### Search among crystals that contain carbon for a given Young's modulus

Target: Young's modulus of 252.3 GPa, within 10.0 GPa, among 9 crystals that contain carbon. Method PET-MAD-S 1.6+D3(BJ), program UPET 0.3.1, one candidate per run. The table below lists the volume per atom for each candidate, as obtained in earlier calculations.

| candidate | structure | volume per atom (Å³) |
|---|---|---|
| TiSiC2 | R3m | 11.5 |
| HgH4C3I2N | P-1 | 17.7 |
| Hf2TiSi3C6 | Cm | 12.5 |
| ZrSiC2 | P6_3mc | 13.3 |
| Li6La2SeC2S | Cm | 14.9 |
| Si8GeSnC10 | Pm | 11.0 |
| Si2GePb3C6 | P31m | 14.4 |
| H6Se4C13 | P-1 | 13.9 |
| Ca4CBr4 | I4/mmm | 24.3 |

For crystals that contain carbon, a larger volume per atom has mostly been found together with a lower Young's modulus in earlier results. The next candidate was selected on this basis.

Si8GeSnC10 is calculated first: 382.1 GPa.

This is too high, so a crystal with a larger volume per atom is taken next: Li6La2SeC2S, with 14.9 Å³. It gives 113.5 GPa.

Below target, hence a candidate with a smaller volume per atom: TiSiC2 (volume per atom 11.5 Å³) gives 256.8 GPa.

The crystal sought is therefore this one. No further candidates were examined.